Problem: which of 9 tin-doped crystals has a substitution energy of 3.71 eV, within 0.10 eV? The substitution energy is calculated with PET-OMat-S in UPET, one candidate at a time.

Previous calculations provide the distance to the site's neighbours of all candidates. They are collected in the following table.

```
candidate  crystal structure                      defect  mean distance to neighbours (Å)
MnGaGe                P4/nmm  Sn-doped, cell of 24 atoms                             2.78
HfMoCN                  P3m1  Sn-doped, cell of 36 atoms                             2.46
Al2AsP                 P-4m2  Sn-doped, cell of 32 atoms                             2.60
Mg4SiGeO8               P3m1  Sn-doped, cell of 28 atoms                             2.43
Si7Ge3                   R3m  Sn-doped, cell of 30 atoms                             2.57
SiC              zinc blende  Sn-doped, cell of 32 atoms                             2.11
GaBSb2                   R3m  Sn-doped, cell of 28 atoms                             2.47
AlAsN2O                   Cc  Sn-doped, cell of 30 atoms                             2.03
Ga4FeCo3              P4/mmm  Sn-doped, cell of 32 atoms                             2.57
```

Among tin-doped crystals, a larger distance to the site's neighbours has mostly gone with a lower substitution energy in earlier results. The search uses this as a guide. First candidate: Sn-doped AlAsN2O, with 4.57 eV. To lower the result, Sn-doped Mg4SiGeO8 is taken next, with a larger distance to the site's neighbours of 2.43 Å. It gives 3.69 eV. This crystal meets the target 3.71 eV within the tolerance, so it is the one sought. The search ends after two runs.